This part looks for the strain along [010] under uniaxial stress that gives Al2Ru (Fddd) a density of 6.318 g/cm³, within 0.007 g/cm³. All runs use HISS in the unnamed plane-wave code. The settings we can compute are limited to -1.5, -0.75, 0, +0.75 and +1.5 %.

At −0.75 %, the first run gives 6.412 g/cm³. So far the result is too high. We know that stretching a crystal usually lowers its density, and that points the search toward 0 %. The run with 0 % gave 6.380 g/cm³. A straight line through the last two runs reaches the target at about +1.45 %. The nearest available setting is +1.5 %, which gives 6.315 g/cm³. This meets the target of 6.318 g/cm³ within the tolerance, so no further runs are needed.

To keep things easy to follow, all runs are collected below in the order they were done.

<table>
<tr><th>strain (%)</th><th>density (g/cm³)</th></tr>
<tr><td>−0.75</td><td>6.412</td></tr>
<tr><td>0</td><td>6.380</td></tr>
<tr><td>1.5</td><td>6.315</td></tr>
</table>